We looked for the strain along [001] under uniaxial stress that brings the volume per atom of Ir (fcc) to 14.133 Å³, with a tolerance of 0.010 Å³, using PBEsol in the unnamed code. Only the settings 0, +1.2, +2.4 and +3.6 % were possible for the runs.

The first run, at +2.4 %, gives 14.205 Å³. Since stretching a crystal usually gives it more volume and our value was too high, it made sense to try 0 % next. That run gave 14.048 Å³.

The linear estimate from the last two runs is about +1.3 %. We used +1.2 %, the nearest available setting, which gives 14.126 Å³. This is close enough to 14.133 Å³, and we are done after three runs.